Finding a specified mean nearest-neighbour distance among crystals of space group P4/mmm

Aim of this experiment: find, among 14 crystals of space group P4/mmm, one with a mean nearest-neighbour distance of 2.5423 Å (tolerance 0.0300 Å). Method: PBE in VASP 6.6.1, one candidate after the other. We already know the mean atomic mass of all candidates, as listed here.

| candidate | mean atomic mass (u) |
|---|---|
| Hf3SnPb2O9 | 80.8 |
| HfTiGe2O6 | 46.8 |
| BaSrTa2O6 | 68.3 |
| MnIn2Co | 85.9 |
| MgIn | 69.6 |
| Sc2TiPbO6 | 44.1 |
| Mg2CdPCl3 | 42.6 |
| Ca2VFeO6 | 28.3 |
| ZnAlAg6 | 92.4 |
| K2ReCl2F4 | 45.7 |
| Ba2TiRuO6 | 52.0 |
| Co2Pd2N | 68.9 |
| TiNbPb2O6 | 65.1 |
| Mg2TaAlO6 | 35.3 |

Previous results for crystals of space group P4/mmm suggest a rule we can use here: a higher mean atomic mass mostly comes with a larger mean nearest-neighbour distance. We pick candidates accordingly.

The first candidate is Co2Pd2N. Its mean nearest-neighbour distance comes out as 2.0953 Å.

We are below the target and go to a higher mean atomic mass: the calculation for ZnAlAg6, with a mean atomic mass of 92.4 u, yields 2.8885 Å.

Linear estimate from the last two points: a mean atomic mass of about 82.1 u. The closest remaining candidate is Hf3SnPb2O9, at 80.8 u, and it yields 2.2437 Å.

The last two results, on a straight line, point to a mean atomic mass of roughly 86.2 u. Among those left, MnIn2Co is closest (85.9 u). Result: 2.7835 Å.

Here the search is closed with a negative result. The wanted crystal, aimed at 2.5423 Å, should have a mean atomic mass from 80.8 u to 85.9 u, judging by the guiding rule and the data at hand. No untried candidate has a mean atomic mass there. Of all four runs, the one closest to the goal gave 2.7835 Å for MnIn2Co.